# Adjusting biaxial strain in the (001) plane to reach a target density in HfVO4 (I-4m2)

A series of PET-OMat-S calculations in UPET was undertaken to establish the biaxial strain in the (001) plane at which the density of HfVO4 (I-4m2) lies within 0.01 g/cm³ of 6.46 g/cm³. It should be noted that results can be obtained only at -3, -2, -1 and 0 %.

The initial run was made at 0 % and produced 6.34 g/cm³. Because stretching a crystal usually lowers its density, a value that is too low indicates which side of the range to pursue. The run at -1 % was chosen on that basis and yields 6.40 g/cm³. A linear estimate from the last two results places the target at about -2.0 %. The run was made at -2 %, the closest setting available, and yielded 6.42 g/cm³. The last step went in the right direction but not far enough, so the next run was made further on, at -3 %. It gave 6.46 g/cm³. The tolerance is met, and the search is accordingly closed.